Among 11 sheets that contain bromine, one with a band gap of 1.756 eV is sought. The tolerance is 0.100 eV. Candidates are calculated one after the other with r2SCAN+rVV10 in the unnamed code. Earlier calculations give the mean nearest-neighbour distance of each candidate. The table lists them.

\begin{tabular}{lrr}
\hline
candidate & form & mean nearest-neighbour distance (Å) \\
\hline
AlBr3 & 2 layers & 2.500 \\
Ti2BrN2Cl & single layer & 2.172 \\
PbIBr & single layer & 3.105 \\
NiBr2 & 2 layers & 2.536 \\
Ti4BrN4Cl3 & single layer & 2.157 \\
CrSBr & single layer & 2.427 \\
LiBiBr2Cl2 & 3 layers & 2.677 \\
V2Br3ClF2 & single layer & 2.225 \\
NaLiNb2Br12 & single layer & 2.545 \\
FeBr2 & 4 layers & 2.604 \\
PbBr2 & 3 layers & 3.042 \\
\hline
\end{tabular}

Earlier results for sheets that contain bromine show a trend. Those with a larger mean nearest-neighbour distance mostly have a larger band gap. This guides the choice. The rule applies only to sheets that contain bromine.

V2Br3ClF2 is calculated first. Its band gap is 0.483 eV. The result is too low. Next comes NiBr2, with a larger mean nearest-neighbour distance of 2.536 Å. Its value is 1.739 eV. This crystal is the one sought. The search ends.